Matching a wanted effective hole mass across crystals of space group Imm2 that contain phosphorus

The task: find one of 10 crystals of space group Imm2 that contain phosphorus whose effective hole mass is 0.31 mₑ, within 0.01 mₑ. We calculate candidates one by one with r2SCAN in VASP. The geometries are those relaxed with PBEsol, not with the method used for the values.

The table below shows the band gap for each candidate, taken from earlier calculations.

| candidate | band gap (eV) |
|---|---|
| Ga3In2As3P2 | 0.78 |
| Al5As3P2 | 1.75 |
| Al2Ga3Sb3P2 | 0.70 |
| Al3AsP2 | 1.79 |
| AlGa4In2P7 | 1.64 |
| AlGaInP3 | 1.82 |
| In3SbP2 | 0.39 |
| In3AsP2 | 0.75 |
| Ga3SbAsP | 0.69 |
| Al3SbAsP | 1.39 |

Among crystals of space group Imm2 that contain phosphorus, a larger band gap mostly goes with a larger effective hole mass, as earlier results show. This guides our next pick.

We start with Ga3In2As3P2. The result is 0.13 mₑ. Too low. Al3AsP2 has a larger band gap, 1.79 eV. Its result is 0.33 mₑ. The linear estimate gives a band gap of about 1.69 eV. Of the crystals left, AlGa4In2P7 lies nearest, at 1.64 eV. We get 0.28 mₑ. Fit a straight line to the last two results. The target sits at a band gap of about 1.73 eV. Al5As3P2, with 1.75 eV, is the best match left and yields 0.31 mₑ. This crystal fits the target of 0.31 mₑ. We end the search here.